Screening crystals of space group P4/mmm that contain ruthenium by density of states near the Fermi level

Of 13 crystals of space group P4/mmm that contain ruthenium, we looked for one with a density of states near the Fermi level of 0.33 states/eV per atom to within 0.04 states/eV per atom, calculating the density of states near the Fermi level with PBEsol in FLEUR for one candidate at a time. The mean atomic mass was already known for each candidate and is listed below.

```
candidate  mean atomic mass (u)
Al2RhRu                    64.5
Cu2AgRu                    84.0
V2FeRu                     64.7
Ti2AlRu                    55.9
Al2CuRu                    54.6
PtRu                      148.1
La2AlRuO6                  50.2
AlGaRu2                    74.7
HfRuN2                     76.9
CoRuSi2                    54.0
Nb2CuRu                    87.6
ZrRuN2                     55.1
Co4NiRu5                   80.0
```

For crystals of space group P4/mmm that contain ruthenium, a higher mean atomic mass had mostly come with a higher density of states near the Fermi level in earlier results, so the search followed that trend.

The density of states near the Fermi level of CoRuSi2, the first candidate, was 0.46 states/eV per atom. Too high: the next choice was La2AlRuO6, whose mean atomic mass was lower at 50.2 u. The result was 0.36 states/eV per atom. With this result the crystal was identified, and the search was complete.